For Au2S (Pn-3m), the aim is to locate the pressure at which the minimum direct gap equals 2.000 eV within 0.010 eV. The runs below were done with PBEsol in SIESTA 5.4.2. For this question the available runs cover 0, 1.5, 3 and 6 GPa only.

At 0 GPa, the starting point, the calculation yields 2.151 eV. Too high at the extreme setting, so the next run moves inward. At 3 GPa the result is 1.994 eV. This result lies within the tolerance, and the search ends. If one interpolates between the runs, the point where the value is exactly 2.000 eV lies near 2.89 GPa.